The question is at which pressure the band gap of AlGaO3 (R-3) reaches 6.811 eV, within 0.030 eV. I answered it with PBE0@PBE calculations in GPAW. All geometries come from an earlier relaxation with PBE. The set of possible settings is fixed: 0, 4, 8 and 12 GPa.

The first run, at 4 GPa, gives 6.419 eV. The result lies below the target, so a second point is needed to find the direction. At 12 GPa the value is 6.818 eV. This is close enough to 6.811 eV, and the search ends after two runs. Interpolated, the exact target of 6.811 eV corresponds to about 11.86 GPa.